### Tuning the volume per atom of LiH (rock salt) through the strain along [111] under uniaxial stress

The question is at which strain along [111] under uniaxial stress the volume per atom of LiH (rock salt) reaches 7.78 Å³, within 0.01 Å³. It is answered by PBEsol calculations in VASP. The runs are restricted to -1.6, -0.8, 0, +0.8 and +1.6 %.

At 0 %, a value of 7.84 Å³ is found in the first run.

It is known that stretching a crystal usually gives it more volume. With the current value too high, the search was therefore moved to -1.6 %, which gave 7.73 Å³.

The last two runs are joined by a straight line, which meets the target at about -0.87 %. The nearest setting, -0.8 %, gives 7.78 Å³.

This result is accepted, as it falls within the tolerance of the target. The search required three runs.